# On the biaxial strain in the (001) plane required for a prescribed volume per atom of Sr2Sb2S3O2 (C2/m)

At which biaxial strain in the (001) plane does the volume per atom of Sr2Sb2S3O2 (C2/m) come to 22.345 Å³, within 0.080 Å³? This is determined from r2SCAN calculations carried out in the unnamed code. Only the settings -2.4, -1.2, 0, +1.2 and +2.4 % are accessible to the calculations.

At 0 %, the first calculation yields 22.007 Å³. The current value is too low. It is known that stretching a crystal usually gives it more volume. The search therefore moves to +1.2 %, which yields 22.389 Å³. This value meets the target of 22.345 Å³ within the tolerance, and no further run is needed.